**Finding the right biaxial strain in the (11-20) plane for a chosen minimum direct gap in GaAlN2 (R-3m)**

We look for the biaxial strain in the (11-20) plane that gives GaAlN2 (R-3m) a minimum direct gap of 2.4 eV, within 0.1 eV. Each run is a PBEsol calculation in Quantum ESPRESSO. Runs were possible at a fixed set of settings only. These were -1, 0, +1 and +2 %.

The search begins at 0 %, with a result of 2.7 eV. That is too high. One run does not show which way to go, so we try +2 %. It gives 2.4 eV. That is within the tolerance, and the search ends.